### Selecting from crystals of space group R-3m by minimum direct gap

Among 12 crystals of space group R-3m, a crystal with a minimum direct gap of 0.328 eV, within 0.080 eV, is sought. The candidates are calculated individually with rev-vdW-DF2 in VASP 6.6.1. For each candidate, the volume per atom has already been calculated. These values are as follows.

| candidate | volume per atom (Å³) |
|---|---|
| KAsO2 | 14.39 |
| GeI2 | 35.92 |
| MgCl2 | 22.15 |
| Pb4Sb2Te2S5 | 27.77 |
| La2GeI2 | 37.09 |
| ZrNCl | 17.33 |
| GePbI2Cl2 | 33.16 |
| ScInN2 | 12.08 |
| MgTe | 33.04 |
| AlSiSe | 23.58 |
| Ca2BrN | 20.08 |
| SrGeI2F2 | 26.43 |

Earlier results for crystals of space group R-3m show that those with a larger volume per atom mostly have a smaller minimum direct gap. This relation guides the choice of the next candidate.

1. The search starts with KAsO2, and the result is 1.749 eV.
2. The value lies above the target. Moving to a larger volume per atom, the next choice is AlSiSe (volume per atom: 23.58 Å³), with the result 1.463 eV.
3. The last value being too high, MgTe follows, with a larger volume per atom of 33.04 Å³. It returns 1.997 eV.
4. The value for MgTe runs counter to the rule of thumb, moving away from the target. Volume per atom is therefore not the sole guide, and further candidates are considered. Being too high, the last result points to a larger volume per atom. La2GeI2, with 37.09 Å³, is calculated next and gives 0.362 eV.

La2GeI2 meets the target with 0.362 eV, after four runs.